The target is a density of 2.60 g/cm³ for Al6GaP7 (Cm), within 0.01 g/cm³. We calculate with r2SCAN in the unnamed plane-wave code to locate the biaxial strain in the (010) plane that gives it. Runs are available at -3, -2, -1 and 0 % and at no other setting.

At -3 %, the first calculation yields 2.70 g/cm³. It is known that stretching a crystal usually lowers its density. As the present result is too high, the search continues with -2 % and finds 2.67 g/cm³. A straight line through the last two runs reaches the target at about +0.3 %. The nearest available setting, 0 %, gives 2.59 g/cm³. With this the search reaches 2.60 g/cm³ within the tolerance and stops.

The next table gives each run from the description above in its original order.

```
strain (%)  density (g/cm³)
-3                     2.70
-2                     2.67
0                      2.59
```